### Matching a target band gap among crystals of three elements

Question: which of 16 crystals of three elements reaches a band gap of 1.356 eV, within 0.100 eV? Candidates are taken one by one and calculated with G0W0@PBEsol in VASP. The crystal structures were relaxed beforehand with r2SCAN+rVV10, a different method from the one used for these values. The table below gives the known mean atomic mass of each candidate.

| candidate | mean atomic mass (u) |
|---|---|
| Ge3PbSe4 (Pm) | 92.6 |
| Sn4Se3S (Pm) | 93.0 |
| AlGeTe3 (P-31m) | 96.5 |
| InGeTe3 (P-31m) | 114.0 |
| SnPbTe2 (Amm2) | 145.3 |
| Ge4Se3S (Pm) | 69.9 |
| AlBN2 (Pmm2) | 16.5 |
| W2TeSe3 (P3m1) | 122.0 |
| Sn2TeSe (Pmn2_1) | 111.0 |
| Ge3PbS4 (Pm) | 69.2 |
| Pb2TeSe (Pmn2_1) | 155.2 |
| GeSnSe2 (Pmn2_1) | 87.3 |
| Ge2Bi2Te5 (P-3m1) | 133.5 |
| Ge2OF2 (C2/m) | 39.9 |
| HfSnO3 (R-3) | 69.0 |
| WMo3S8 (Pmm2) | 60.7 |

In previous results for crystals of three elements, the band gap is mostly smaller when the mean atomic mass is higher. That trend guides which candidate to try.

The search begins with Ge3PbS4, whose band gap is 1.011 eV. That is below the target, so the next candidate has a lower mean atomic mass: WMo3S8, at 60.7 u. It gives 1.325 eV. Since this lies within the tolerance, the search ends with this crystal.